Tuning the density of YPt (Pnma) by strain along [001] under uniaxial stress

We look for the strain along [001] under uniaxial stress that brings the density of YPt (Pnma) to 10.948 g/cm³, to within 0.007 g/cm³, calculating with PBEsol in VASP 6.6.1. Only the settings -2.4, -1.2, 0, +1.2 and +2.4 % were available for the calculations.

Our first run is at 0 %, and it comes out at 11.025 g/cm³. The value so far is too high. Since stretching a crystal usually lowers its density, the next setting should lie on the side that corrects this, so we try +1.2 %, which gives 10.990 g/cm³. A straight line through the last two runs reaches the target at about +2.6 %. The nearest available setting is +2.4 %, which gives 10.952 g/cm³. The result is within the tolerance, so the search is complete after three runs in total.